# Adjusting biaxial strain in the (0001) plane to reach a set density in Li2TaNbO6 (R3)

This search looked for the biaxial strain in the (0001) plane that brought the density of Li2TaNbO6 (R3) to 5.937 g/cm³, with a tolerance of 0.010 g/cm³, using PBEsol in Quantum ESPRESSO. The workflow allowed runs at 0, +0.8, +1.6 and +2.4 % and at no other settings.

The first run, at 0 %, gave 6.073 g/cm³. The current value was too high, and stretching a crystal usually lowers its density. Accordingly, +1.6 % was chosen as the next setting. Its run gave 5.938 g/cm³. The result lay close enough to the target of 5.937 g/cm³, so the search stopped here.